### Searching films that contain tellurium for a target ionisation energy

Which of these 10 films that contain tellurium has an ionisation energy of 5.955 eV, within 0.050 eV? The ionisation energy is calculated for one candidate at a time with HSE06 in VASP. The geometries used here had been relaxed with r2SCAN first. We have the band gap for all candidates from earlier calculations. They are listed here.

```
candidate,crystal structure,film,band gap (eV)
ZnHg4Te5(11-20),R3m,9.1 Å,1.451
Sc2Ge2Te4Se(010),Cm,5.8 Å,2.110
ZnCd4Te4Se(11-20),R3m,4.5 Å,2.779
ZnCd2Hg3Te3S3(010),Cm,13.0 Å,1.319
LaBiTe2O(110),P4/nmm,8.5 Å,0.907
Sc2GeTe4(100),I-4m2,5.8 Å,1.424
GaHgSbTe(11-20),R3m,8.9 Å,1.381
SnPbTeS(100),Pmmn,8.7 Å,0.978
Pb2TeS(11-20),R-3m,4.4 Å,2.086
SnPbTe2(110),P4/mmm,6.4 Å,1.251
```

We can use a trend seen before in films that contain tellurium: a larger band gap mostly comes with a higher ionisation energy. It points to the next candidate.

We start with SnPbTe2(110) and get 4.478 eV. That is below the target. A crystal with a larger band gap should help, so ZnCd4Te4Se(11-20) (2.779 eV) is next, giving 5.969 eV. This crystal meets the target, and we stop.